The question addressed is which of 11 crystals of space group Pmm2 has a density of 6.290 g/cm³, within 0.400 g/cm³. The density is calculated one candidate at a time with MACE-MPA-0 in MACE. The mean atomic mass of each candidate is already known and is listed below.

```
candidate    mean atomic mass (u)
Si11Ge                         32
Hf2SN                         101
PtIrRuW                       168
Cu4Ag3Pt                       97
Ta3Zn                         152
Na2HgGeO4                      48
Zr3Ti4TaSi8                    54
AlIn5N6                        57
ZrTiTa2Si4                     77
TiSi3O8                        22
BaZr2SnO6                      53
```

Among crystals of space group Pmm2, a higher mean atomic mass has mostly been found together with a higher density in earlier results. The choice of the next candidate is guided by this.

A first calculation was made for PtIrRuW, giving 18.908 g/cm³. The last result lies above the target, which points to a crystal with a lower mean atomic mass. Na2HgGeO4, at 48 u, produces 6.360 g/cm³. The target of 6.290 g/cm³ is met by this crystal, so the search is ended here.